**Which of the crystals that contain strontium has the wanted elastic constant C33**

Which of 12 crystals that contain strontium has an elastic constant C33 of 272 GPa, within 10 GPa? Candidates are calculated one at a time with MACE-MPA-0 in MACE 0.3.16.

The table below collects the formation energy of each candidate, known from previous calculations.

```json
[
  {"candidate": "SrLiSn", "structure": "P6_3/mmc", "formation energy (eV/atom)": -0.532},
  {"candidate": "SrTi2SnO6", "structure": "P4/mmm", "formation energy (eV/atom)": -2.823},
  {"candidate": "SrCaRh3O8", "structure": "R3m", "formation energy (eV/atom)": -1.617},
  {"candidate": "Sr2MgNb2PbO9", "structure": "P-3m1", "formation energy (eV/atom)": -2.742},
  {"candidate": "Sr3HfRuO7", "structure": "I4mm", "formation energy (eV/atom)": -2.746},
  {"candidate": "SrGdCuO4", "structure": "I4mm", "formation energy (eV/atom)": -2.337},
  {"candidate": "SrAl2InAs", "structure": "P3m1", "formation energy (eV/atom)": -0.293},
  {"candidate": "Sr3SnSe", "structure": "P3m1", "formation energy (eV/atom)": -0.869},
  {"candidate": "Sr2TiOsS6", "structure": "I4/m", "formation energy (eV/atom)": -1.114},
  {"candidate": "SrPd4O8", "structure": "R-3m", "formation energy (eV/atom)": -0.929},
  {"candidate": "Sr2HfPbO6", "structure": "P4/mmm", "formation energy (eV/atom)": -2.635},
  {"candidate": "SrCaTa2O6", "structure": "P4/mmm", "formation energy (eV/atom)": -2.968}
]
```

Earlier results for crystals that contain strontium show that those with a higher formation energy mostly have a lower elastic constant C33. This guides the choice among the candidates. First candidate: SrAl2InAs, with an elastic constant C33 of 46 GPa. The result lies below the target, so the search moves to a lower formation energy. Sr2HfPbO6, at -2.635 eV/atom, gives 276 GPa. Close enough to 272 GPa. This crystal is the one, found after two runs.